We search 13 crystals of four elements for an effective electron mass of 0.093 mₑ within 0.020 mₑ, calculating each candidate separately with TPSS in VASP 6.6.1. A prior relaxation with PBE provides the crystal structures for these calculations.

From earlier calculations, the minimum direct gap of every candidate is known:

| candidate | minimum direct gap (eV) |
|---|---|
| TiSnPb2O6 (P4/mmm) | 2.264 |
| Ba2ZrSi2O8 (P4bm) | 4.796 |
| KLaZr2O6 (Pmma) | 3.551 |
| YGa2B3N6 (P3m1) | 1.111 |
| TiCdSbN (P3m1) | 0.859 |
| AlGa3As2P2 (R3m) | 1.113 |
| AlGaIn2N4 (Cm) | 0.660 |
| NaLaZr2O6 (P4/mmm) | 3.490 |
| AlGaInAs3 (Imm2) | 0.437 |
| Mg3Zn5Se7S (Pm) | 1.808 |
| LaYGa2O6 (P4/mmm) | 3.175 |
| SrHfAl2O6 (R32) | 3.803 |
| Li2TaAsO6 (R3) | 3.283 |

This trend holds for crystals of four elements in earlier results: as the minimum direct gap gets larger, the effective electron mass mostly gets larger. It guides which candidate comes next. The first candidate is TiSnPb2O6, with an effective electron mass of 0.289 mₑ. Too high, so we choose Mg3Zn5Se7S, whose minimum direct gap is smaller at 1.808 eV. Its result is 0.145 mₑ. That is too high, so the next candidate has a smaller minimum direct gap: AlGa3As2P2, at 1.113 eV. It gives 0.094 mₑ. This crystal reaches the target of 0.093 mₑ within the tolerance, and the search stops.